The task is to identify, among 11 films that contain carbon, a crystal whose ionisation energy equals 3.80 eV within 0.10 eV. Calculations are performed with PBEsol in CP2K for one candidate at a time. Before these calculations, the crystal structures had been relaxed with r2SCAN.

The table below gives, for each candidate, the band gap obtained in earlier calculations.

| candidate | crystal structure | film | band gap (eV) |
|---|---|---|---|
| YCN(010) | C2/m | 9.3 Å | 0.34 |
| HfSi2C3(110) | Cmc2_1 | 9.9 Å | 0.71 |
| Li2CN2(100) | I4/mmm | 3.7 Å | 3.74 |
| Ba2Li2CS(11-20) | P-6m2 | 6.2 Å | 0.28 |
| KSeCN(010) | Pbcm | 16.7 Å | 3.61 |
| Si2GeSnC2(100) | I-4m2 | 3.5 Å | 0.43 |
| LiBC(11-20) | P6_3/mmc | 5.5 Å | 0.76 |
| LiHC2O2(010) | P-1 | 9.4 Å | 2.98 |
| HfSiC2(11-20) | R3m | 8.3 Å | 0.74 |
| RbSrCO3F(11-20) | P-6m2 | 10.5 Å | 3.64 |
| BaMgC2O6(11-20) | R-3m | 5.0 Å | 3.91 |

Earlier results for films that contain carbon show that those with a larger band gap mostly also have a higher ionisation energy, and this guides the choice of the next candidate.

For RbSrCO3F(11-20), with which the search opens, the result is 5.21 eV. The result is above the target, so we continue with LiBC(11-20), a candidate with a smaller band gap (0.76 eV), and obtain 4.30 eV. Because the last result is too high, we move to Ba2Li2CS(11-20), whose band gap of 0.28 eV is smaller. The calculation yields 2.44 eV. From the last two results on a straight line, the target lies at about 0.63 eV in band gap. The run on HfSi2C3(110) (0.71 eV) gives 3.65 eV. By a straight line through the last two results, the target lies near a band gap of 0.76 eV. HfSiC2(11-20) comes closest among the rest (0.74 eV) and gives 3.80 eV. Since the value falls inside the tolerance, the search ends here with this crystal as the one sought.